This section searches 11 crystals that contain ruthenium for a maximum zone-centre phonon frequency without LO shift of 244.47 cm⁻¹ within 6.00 cm⁻¹. Each candidate is calculated in turn with PBEsol in the unnamed code.

We start from the known mean atomic mass of the candidates, listed below.

```
candidate  structure  mean atomic mass (u)
Cu2RuMo       P4/mmm                    81
NiRu2          P-62m                    87
CuRu3         P4/mmm                    92
TaAl2Ru        I-4m2                    84
Ga3Ru       P4_2/mnm                    78
MnAlRu2      Heusler                    71
Al5Cu3Ru2       C2/m                    53
Al5CuRuW      P4/mmm                    60
NiRuSi2       Pmn2_1                    54
TiAlNiRu        P4mm                    59
Nb3AlRu2      P4/mmm                    85
```

The choice follows a trend from earlier results for crystals that contain ruthenium: where the mean atomic mass is higher, the maximum zone-centre phonon frequency without LO shift is mostly lower. We begin with NiRu2, which gives 272.59 cm⁻¹. The value exceeds the target, so we move to CuRu3, whose mean atomic mass of 92 u is higher. It gives 245.47 cm⁻¹. The value lies within the tolerance, so this is the crystal in question and no further candidates need checking.